Finding the strain along [1-100] under uniaxial stress that gives Te (P3_221) a chosen uniaxial stress

Calculations with PBEsol+D3(BJ) in SIESTA are used to find the strain along [1-100] under uniaxial stress at which the uniaxial stress of Te (P3_221) comes to −0.168 GPa, within 0.040 GPa. The choice is limited to -1, -0.5, +0.5 and +1 %, since these are the only settings at which runs can be made.

Starting at +1 %, the calculation gives 0.369 GPa.

It is known that more stretching needs more tensile stress. As the value obtained so far is too high, the search moves to −0.5 %, and the result there is −0.178 GPa.

The result lies within the tolerance, and the search stops here.

By interpolation between the runs, the setting for exactly −0.168 GPa is about −0.473 %.